This section finds the thickness of a film with (11-20) faces that gives MgCd3Te2S2 (R3m) a minimum direct gap of 2.55 eV, within 0.05 eV. All runs used PBE as implemented in SIESTA 5.4.2. We took the structures from earlier relaxations with PBEsol. Only 4.3, 6.5, 8.7 and 10.8 Å are available as settings for the runs.

Starting at 10.8 Å, we obtain 1.51 eV.

The first run, at one end of the range of settings, gave a value below the target. All remaining settings lay on one side of it. We therefore ran 8.7 Å next, which gave 1.76 eV.

We went further in the same direction, to 6.5 Å. This gives 1.91 eV.

The value moved toward the target but did not reach it. The next run, at 4.3 Å, gives 2.53 eV.

The result is close enough to 2.55 eV, so no further runs were needed.